Which of 9 crystals that contain vanadium has a mean nearest-neighbour distance of 1.74 Å, within 0.04 Å? The mean nearest-neighbour distance is calculated with r2SCAN+rVV10 in the unnamed code, one candidate at a time.

The table below gives the known mean atomic mass of each candidate.

```
candidate,mean atomic mass (u)
V2Cd2O7 (C2/m),39.88
Ba2VInO6 (P4/mmm),53.64
VCoCu (Imm2),57.81
LuVO4 (I4_1/amd),48.32
V2RuWO10 (Pmn2_1),39.06
VTe2 (Pa-3),102.05
TaVC2 (P4/mmm),63.98
HfNbV2N4 (P3m1),53.66
VBiSe4 (P-6m2),95.97
```

The choice is guided by a trend seen earlier for crystals that contain vanadium. Those with a higher mean atomic mass mostly show a larger mean nearest-neighbour distance. The search begins with V2Cd2O7, whose mean nearest-neighbour distance is 1.80 Å. The result is too high. We move to a crystal with a lower mean atomic mass, V2RuWO10 (39.06 u), which gives 1.75 Å. This crystal is the one that was looked for, so the search stops here.